### The biaxial strain in the (0001) plane at which Co3Cu2 (P3m1) reaches a chosen density

At which biaxial strain in the (0001) plane does the density of Co3Cu2 (P3m1) come to 9.11 g/cm³, within 0.03 g/cm³? This is determined here with PET-OMat-S calculations carried out in UPET 0.3.1. Runs can be carried out only at -2, -1, 0, +1 and +2 %, so the answer has to be found among these settings.

The search begins at -2 %, where the result is 9.25 g/cm³.

So far the value is too high. Since stretching a crystal usually lowers its density, the next setting should lie on the side that corrects this, and -1 % was chosen. It gave 9.12 g/cm³. With this result the target of 9.11 g/cm³ is met within the tolerance, and the search ends.